Setting biaxial strain in the (0001) plane for a target density in Ti3WC4 (R-3m)

The question is at which biaxial strain in the (0001) plane the density of Ti3WC4 (R-3m) reaches 7.71 g/cm³, within 0.02 g/cm³. Calculations with PET-OMat-S in UPET 0.3.1 answer it. Each run must use one of the settings -2, -1, 0, +1 and +2 %.

At 0 % the result is 7.60 g/cm³.

The result up to now is too low. The relevant fact is that stretching a crystal usually lowers its density. This points toward -1 %. At -1 % the value is 7.71 g/cm³.

This value counts as a match for the target of 7.71 g/cm³. The search ends here.